The goal is a maximum zone-centre phonon frequency without LO shift of 298 cm⁻¹, within 1 cm⁻¹, for CoGe (P2_13), and the setting we vary is the pressure. All runs use PBEsol in Quantum ESPRESSO. Because runs can only be done at 0, 2, 4, 6 and 8 GPa, the question has to be settled at one of these settings.

Starting from 2 GPa, the result is 303 cm⁻¹. The value is too high, and one run cannot show which direction helps, so we add a run at 6 GPa, giving 313 cm⁻¹. A straight line through the last two runs reaches the target at about 0.0 GPa. The nearest available setting is 0 GPa, and it gives 299 cm⁻¹. That is close enough to the target of 298 cm⁻¹, and no further runs are needed.